**Search among crystals that contain magnesium for a crystal with a given band gap**

I want to find, among 16 crystals that contain magnesium, one with a band gap of 0.88 eV, within 0.20 eV. I compute the candidates one after another with PBEsol+D3 in GPAW. The crystal structures were relaxed beforehand with PBE.

For every candidate I already have the mean atomic mass:

| candidate | mean atomic mass (u) |
|---|---|
| MgZnO2 (Cmmm) | 30.42 |
| MgSiN2 (P3m1) | 20.10 |
| MgZn2HgS4 (P3m1) | 60.49 |
| MgZn2O3 (Cm) | 33.84 |
| Mg2CuAsP (P3m1) | 43.61 |
| CaMgC4 (Cm) | 18.74 |
| Mg2CdHgSe4 (Pmm2) | 84.69 |
| Mg3ZnSi2Ge2N8 (P1) | 28.24 |
| CaMg2Bi2 (P-3m1) | 101.33 |
| MgO (P4_2/mnm) | 20.15 |
| Mg2HgAsP (P3m1) | 71.02 |
| BaNa2MgP2O8 (P-3) | 28.40 |
| Mg3Cu3Bi4 (P-43m) | 109.95 |
| MgSnN2 (P3m1) | 42.76 |
| MgZnSiGeN4 (P1) | 30.80 |
| MgSiN2 (Pna2_1) | 20.10 |

Guide for the search: among crystals that contain magnesium, earlier results show that a higher mean atomic mass mostly comes with a smaller band gap. Run 1: Mg3ZnSi2Ge2N8, with a band gap of 2.89 eV. Too high. The next candidate has a higher mean atomic mass: Mg2HgAsP (71.02 u). The result is 0.00 eV. From a straight line through the previous two points, I expect the target at a mean atomic mass of roughly 57.99 u. I calculate MgZn2HgS4 (60.49 u), the nearest one left, and obtain 0.82 eV. With this crystal the target is met, and I end the search after three runs.